# Finding the biaxial strain in the (110) plane that gives Cu2HgGeS4 (I-42m) its target density

We want the biaxial strain in the (110) plane at which the density of Cu2HgGeS4 (I-42m) comes to 5.64 g/cm³, give or take 0.01 g/cm³. Calculations with MACE-MPA-0+D3(BJ) in MACE should tell us. For this study, runs are limited to -3, -2, -1 and 0 %, with nothing in between.

Our first run is at -2 %. It comes out at 5.70 g/cm³.
So far the result is too high. We know that stretching a crystal usually lowers its density, so that points to -1 % as the next setting. It gives 5.64 g/cm³.
That is inside the tolerance, so the search stops here after two runs.